This part records a search among 11 crystals that contain gallium for a formation energy of -0.37 eV/atom, within 0.04 eV/atom. Each candidate was calculated on its own with LDA in CP2K 2026.2. The table below lists the volume per atom of each candidate, taken from earlier calculations.

| candidate | structure | volume per atom (Å³) |
|---|---|---|
| AlGaAsN | P222_1 | 15.67 |
| AlGa2In3Sb4P2 | C2 | 27.72 |
| CaGa2 | R-3m | 23.00 |
| GaInN2 | R3m | 13.22 |
| AlGa2As2N | P3m1 | 17.99 |
| Al4GaP5 | R3m | 19.95 |
| GaInS2 | P4/mmm | 19.30 |
| ZnGaCuSe3 | Cm | 21.38 |
| Ga3AlN4 | Cm | 10.96 |
| Y6ScGaN8 | C2/m | 13.02 |
| YScGa2N4 | R-3m | 10.80 |

Among crystals that contain gallium, the earlier calculations mostly pair a larger volume per atom with a higher formation energy. I applied this rule only to crystals that contain gallium when choosing the next candidate.

1. The search began with Ga3AlN4, which gave a formation energy of -1.05 eV/atom.
2. The result was below the target, so the next run was AlGa2As2N, with its larger volume per atom of 17.99 Å³. It gave -0.35 eV/atom.

That matches the target of -0.37 eV/atom within the tolerance, which makes this crystal the one sought. The search took two runs.